This workflow searches for the pressure that brings the minimum direct gap of KScSn2O6 (Amm2) to 1.8 eV (tolerance 0.1 eV). Each run is an LDA calculation in SIESTA. The crystal structures were relaxed beforehand with r2SCAN. Only the settings 0, 4, 8 and 16 GPa are available for runs in this workflow.

The search begins with a run at 16 GPa. The result is 3.1 eV. The first run used a setting at the end of the available range, and its result was too high. Only settings on one side therefore remain, and the next to try is 8 GPa, which gives 2.5 eV. Drawing a straight line through the two most recent points suggests about -1.3 GPa. The closest setting that can be used is 0 GPa, yielding 1.8 eV. This lies within the tolerance, so the search ends.

For reference, the runs are tabulated below in the sequence in which they were made.

```json
[
  {"pressure (GPa)": 16, "minimum direct gap (eV)": 3.1},
  {"pressure (GPa)": 8, "minimum direct gap (eV)": 2.5},
  {"pressure (GPa)": 0, "minimum direct gap (eV)": 1.8}
]
```